For KNbCu2Se4 (Ama2), the pressure was sought at which the lattice parameter b equals 18.1704 Å to within 0.0500 Å, using Quantum ESPRESSO with PBE. The runs are restricted to the settings 0, 1, 2 and 4 GPa.

At 0 GPa, the first calculation yielded 19.2351 Å. As the result is too high and pressure usually shortens the lattice parameters, the search was moved accordingly. With 1 GPa, 18.8238 Å was obtained. Joining the last two results by a straight line puts the target at roughly 2.6 GPa. At 2 GPa, the nearest available setting, the result was 18.5490 Å. A linear estimate from the last two results places the target near 3.4 GPa. The closest available setting is 4 GPa, which gave 18.1504 Å. This is within the tolerance of the target, and the search was ended after four runs.